Finding the pressure that gives HfPbSO2 (P4/mmm) a chosen lattice parameter a

The target is a lattice parameter a of 4.0659 Å for HfPbSO2 (P4/mmm), within 0.0040 Å, and the variable to adjust is the pressure. Each run was a calculation with PBE in VASP. In practice, runs were possible at the following settings and no others: 0, 2.5, 5, 7.5 and 10 GPa.

A first run was made at 0 GPa, and the result is 4.1243 Å. It is known that pressure usually shortens the lattice parameters. As the result up to this point was too high, this pointed towards 2.5 GPa, which gave 4.1046 Å.

The last two runs, joined by a straight line, point to about 7.4 GPa. At 7.5 GPa, the closest setting to that, the value is 4.0687 Å. This is within the tolerance, so the search ended here.